Calculations with PBE in Quantum ESPRESSO 7.5 are used to find the thickness of a film with (100) faces for which ZrSO (P4/nmm) attains an ionisation energy of 5.928 eV, to within 0.020 eV. The settings considered here are restricted to 3.6, 9, 14.4 and 19.9 Å.

An initial run is made at 19.9 Å and results in 5.857 eV. The first calculation used the setting at one end of the range and gave a value below the target. The search was accordingly restricted to the remaining side, where 9 Å yielded 5.939 eV. The result is therefore sufficiently close to the target of 5.928 eV, and no further runs were needed.